### Screening crystals of four elements by formation energy

Out of 8 crystals of four elements, we want one whose formation energy comes to -2.8140 eV/atom, with a tolerance of 0.1000 eV/atom. The formation energy is computed with PBE in SIESTA 5.4.2, one candidate after another.

The following table gives the known mean atomic mass for each candidate.

| candidate | structure | mean atomic mass (u) |
|---|---|---|
| MgZnCd2O4 | P3m1 | 47.3 |
| K2La2V3O10 | I4/mmm | 39.3 |
| Al6BiSbAs4 | C222 | 66.0 |
| Sr2HfFeO6 | Fm-3m | 50.6 |
| MgZnAl4Se8 | F-43m | 59.2 |
| Ba2FeSnO6 | Fm-3m | 54.5 |
| ZrTi2NbO8 | Imm2 | 34.0 |
| RbInPbP2 | P-4m2 | 93.9 |

We can use a trend from earlier results here. For crystals of four elements, those with a higher mean atomic mass mostly also have a higher formation energy.

1. Our first candidate, Al6BiSbAs4, gives a formation energy of -0.3222 eV/atom.
2. Too high. We pick ZrTi2NbO8, whose mean atomic mass is lower at 34.0 u, and obtain -3.0486 eV/atom.
3. Fitting a straight line to the last two results gives a mean atomic mass of about 36.8 u. The best match left is K2La2V3O10 (39.3 u), which comes out at -2.7826 eV/atom.

That matches the target within the tolerance, and the search ends with this crystal.